Task: find the biaxial strain in the (11-20) plane that brings the band gap of Cd2SeS (P3m1) to 0.57 eV (tolerance 0.01 eV). Method: PBEsol, program: GPAW. Only the following settings are available for calculation: 0, +0.75, +1.5 and +2.25 %.

The search begins at 0 %, where the value is 0.64 eV. The first run used a setting at one end of the range, and its value was too high. Only settings on one side remain, so the next run uses +0.75 %. It gives 0.57 eV. This meets the target 0.57 eV within the tolerance. The search ends, having taken two runs.